Crystals that contain boron: looking for a chosen effective electron mass

The aim is to find, among 8 crystals that contain boron, one whose effective electron mass is 0.62 mₑ to within 0.02 mₑ. Each candidate is calculated in turn with PW91, using SIESTA. Below is the band gap of each candidate, as found in earlier calculations.

| candidate | structure | band gap (eV) |
|---|---|---|
| Al2In3BN6 | P31m | 0.80 |
| InBN2 | R3m | 0.82 |
| B7Sb4P3 | R3m | 0.42 |
| AlBN2 | Cm | 2.27 |
| BPC2 | P222_1 | 0.87 |
| AlInB2N4 | P3m1 | 0.90 |
| LiBO2 | P2_1/c | 5.43 |
| B2PN | P-4m2 | 0.56 |

Among crystals that contain boron, a larger band gap has mostly gone with a larger effective electron mass in earlier results. We use that to guide the choice.

We start with Al2In3BN6, which gives an effective electron mass of 0.14 mₑ. Below the target. LiBO2 has a larger band gap, 5.43 eV, and gives 0.62 mₑ. This is the crystal we were looking for, so the search stops here.